Our question is this: which share of Sn replaced by Ge brings the band gap of Sn5Se3S7 (single layer) to 0.58 eV, to within 0.04 eV? To find out, we run calculations with PBE in CP2K. The crystal structures themselves come from an earlier relaxation with PBEsol, a separate method. We can only run the calculations at the following settings: 0, 40, 60 and 80 %. Values in between are not available.

The calculation at 80 % comes first and gives 0.24 eV.

Here is what we know so far: the first run used the end of the range, and its value is too low. The remaining settings all lie on one side of it. Trying 40 % next, we get 0.55 eV. Good, that lies within the tolerance of the target value. The search ends here.